**Tuning the lattice parameter c of GaSe (R3m) by varying the pressure**

For GaSe (R3m), find the pressure that gives a lattice parameter c of 23.12 Å, within 0.08 Å. Method r2SCAN+D3(BJ), program VASP. Choice of setting is restricted to 0, 1.5, 3 and 4.5 GPa.

The first setting, 0 GPa, gives 24.09 Å. The result so far is too high, and pressure usually shortens the lattice parameters. 3 GPa is therefore next and gives 22.95 Å. The target lies between the results at 0 GPa and 3 GPa, so next is 1.5 GPa: 23.37 Å. No match. The target of 23.12 Å sits between the results for the adjacent settings 1.5 GPa and 3 GPa, both outside tolerance. 3 GPa is closest with 22.95 Å. A straight line between the two results meets the target at roughly 2.4 GPa.

The runs described above are listed below in the order they were made.

\begin{tabular}{lr}
\hline
pressure (GPa) & c (Å) \\
\hline
0 & 24.09 \\
3 & 22.95 \\
1.5 & 23.37 \\
\hline
\end{tabular}